This part of the data set asks at which share of S replaced by Cl the lattice parameter c of PtSeS (P3m1) reaches 4.795 Å, within 0.008 Å. The answer comes from calculations with PBE+D3(BJ) in the unnamed plane-wave code. Calculations exist at 0, 11.11, 16.67 and 25 %. Settings in between were not run.

At 25 %, the first calculation gives 4.868 Å.
The search started at one end of the available settings. That first value is too high, so the remaining candidates all lie on one side, and 11.11 % comes next. Its result is 4.797 Å.
This meets the target of 4.795 Å within the tolerance. The search took two runs in total.